This section finds the pressure giving LaScAl2O6 (Imm2) a lattice parameter c of 5.177 Å, within 0.002 Å, using PBEsol calculations in Quantum ESPRESSO. No runs are provided outside the set 0, 1.5, 3 and 4.5 GPa.

At 0 GPa, the first calculation yields 5.208 Å. The current value is too high. Since pressure usually shortens the lattice parameters, the next setting is 3 GPa, which gives 5.188 Å. The last two runs, joined by a straight line, give an estimate of 4.6 GPa. At 4.5 GPa, the nearest setting available, the result is 5.178 Å. That lies within the tolerance, so no further runs are made.